Task: find which of 13 crystals that contain silver has a mean nearest-neighbour distance of 2.031 Å, within 0.030 Å. The mean nearest-neighbour distance is calculated for one candidate at a time with MACE-MPA-0 in MACE. The mean atomic mass of each candidate is already known:

```
candidate      structure  mean atomic mass (u)
La2Al4Ag3Pd3        Amm2                  85.7
Cr3Ag2TeS6         P-62m                  57.6
Cu7Ag2Sn3           P3m1                  84.7
K2AgI3             P-3m1                  94.5
NaAlGaAgO4          P3m1                  36.4
Co2Cu3Ag              Pm                  69.4
ScAgSe2             R-3m                  77.7
GaInAg2O4          P-6m2                  58.0
NaAgO2              C2/m                  40.7
AgAuPdSn            R-3m                 132.5
Cr3Ag2TeSe5S        P31m                  77.2
NbAg3         Cu3Au type                 104.1
NbAgS3               R3c                  59.4
```

For crystals that contain silver, the mean nearest-neighbour distance is mostly larger where the mean atomic mass is higher, according to earlier results. The next candidate is chosen on this basis.

The first candidate is Co2Cu3Ag, with a mean nearest-neighbour distance of 2.530 Å.

Too high. A candidate with a lower mean atomic mass is next, NaAlGaAgO4 (36.4 u), which gives 2.022 Å.

With this crystal the target 2.031 Å is met, and the search ends after two runs.